To find which of 15 crystals of space group Amm2 has a density of 6.7 g/cm³ within 0.4 g/cm³, candidates are calculated one at a time with PBEsol in the unnamed plane-wave code. Already available for all candidates is the mean atomic mass, listed here:

```
candidate    mean atomic mass (u)
Li12Sc4SO11                 16.83
Mo2Si3Ge                    58.13
Ta2VN3                      75.81
ZrRuPb2O6                   70.27
Ba2HfTiO6                   59.70
K2TiWO6                     40.59
Ba3ZrTi2O9                  49.53
CaZrSi2                     46.87
Mg6PdSb                     46.75
GaTlTeSe                   120.17
Ta2WN3                      97.96
Ta2Nb3CN4                   70.87
Sr2VSbO6                    44.39
RuWO5                       52.13
Ti2CoNiSi2                  44.92
```

In earlier results for crystals of space group Amm2, mean atomic mass and density have mostly risen together, a higher mean atomic mass going with a higher density. This helps decide which candidate to try.

The search starts with Ti2CoNiSi2, whose density comes out as 5.9 g/cm³. To bring the value up, a crystal with a higher mean atomic mass is chosen: Ba3ZrTi2O9, at 49.53 u. It gives 6.2 g/cm³. The result is below the target. The next candidate, RuWO5, has a higher mean atomic mass of 52.13 u and gives 6.8 g/cm³. Since the value is within the tolerance, this crystal is the answer, and no further crystals need to be checked.